The aim is to find the biaxial strain in the (001) plane giving MnCuO2 (P-1) a volume per atom of 11.42 Å³, accurate to 0.04 Å³. Each run is a PBEsol calculation in VASP. We can run calculations at 0, +1.5, +3 and +4.5 % and at no other settings.

Starting at 0 %, the result is 11.17 Å³. The value so far is too low. Since stretching a crystal usually gives it more volume, the next run moves to +1.5 %, which gives 11.40 Å³. That is within the tolerance, and the search is complete.